This workflow searches 12 crystals of four elements for one whose volume per atom equals 28.2 Å³ to within 0.7 Å³, calculating candidates one after another with PBEsol in VASP.

Already known for every candidate, the mean atomic mass is given in the following table.

| candidate | structure | mean atomic mass (u) |
|---|---|---|
| Mg2Co3Ni3C2 | Pmmm | 42.6 |
| Ti2SnCN2 | P3m1 | 42.4 |
| Mg4Te2SeS | Aem2 | 57.9 |
| K2NaBiF6 | P4/mmm | 42.4 |
| La2LuScO6 | P-6m2 | 59.4 |
| Ba2SrZr3O9 | Cmm2 | 52.0 |
| BaSrP4O12 | P2/m | 30.0 |
| Cs5RbAu2Ge8 | Pm | 107.8 |
| ZrZn4Bi2P2 | P4/mmm | 92.5 |
| Cs2VAgO4 | Cmc2_1 | 61.1 |
| Hg5PbSe4S2 | Cm | 132.5 |
| HfZnCdPd | Pmmm | 115.7 |

The choice is guided by earlier results for crystals of four elements, where the volume per atom is mostly larger when the mean atomic mass is higher. Beginning with K2NaBiF6, the workflow obtains a volume per atom of 18.7 Å³. This is too low, so the next candidate should have a higher mean atomic mass. The choice is ZrZn4Bi2P2, whose mean atomic mass is 92.5 u, and it gives 22.0 Å³. The result falls short of the target, so the search moves to HfZnCdPd, whose mean atomic mass of 115.7 u is higher. It gives 17.2 Å³. The result for HfZnCdPd moved away from the target, against the rule of thumb, which shows that mean atomic mass is not all that matters. The search continues. Since the result lies below the target, a crystal with a higher mean atomic mass is taken next: Hg5PbSe4S2, at 132.5 u, which gives 28.6 Å³. Since the result lies within the tolerance around the target of 28.2 Å³, this crystal is the one sought, and the search is complete.